The task is to find, among 14 crystals that contain indium, one with a volume per atom of 35.6 Å³ within 0.8 Å³. Each candidate is calculated in turn with PET-OMat-S+D3(BJ) in UPET.

Each candidate's mean atomic mass is listed here:

\begin{tabular}{lr}
\hline
candidate & mean atomic mass (u) \\
\hline
Zn3GaInO6 (R3m) & 43.3 \\
Al2GaIn2N5 (Cm) & 42.3 \\
Al3GaIn2N6 (Cm) & 38.7 \\
Al3InP4 (I-42m) & 40.0 \\
Sc3InN4 (P-43m) & 38.2 \\
In2AsP (Cm) & 83.9 \\
In5BiSb4 (R3m) & 127.0 \\
GaInSe2 (P6\_3mc) & 85.6 \\
GaIn2Sb3 (Cmc2\_1) & 110.8 \\
Al2InSbAs2 (I-4m2) & 73.4 \\
In2AgAsTe2 (I-4m2) & 111.3 \\
GaIn5Se5S (Cm) & 89.2 \\
Y2Sc3In2N7 (R3m) & 45.7 \\
AlInSbAs (P3m1) & 84.6 \\
\hline
\end{tabular}

For crystals that contain indium, earlier results suggest that a higher mean atomic mass mostly comes with a larger volume per atom. The candidates are picked with this in mind.

First comes Al3InP4. Its volume per atom is 21.4 Å³. Too low. Next is GaIn5Se5S, chosen for its higher mean atomic mass of 89.2 u, and it gives 28.1 Å³. Below the target: a higher mean atomic mass is needed, and In2AgAsTe2, at 111.3 u, gives 31.7 Å³. The result lies below the target, so In5BiSb4, whose mean atomic mass is higher at 127.0 u, is tried. It gives 35.8 Å³. That matches the target of 35.6 Å³, and the search stops after four runs.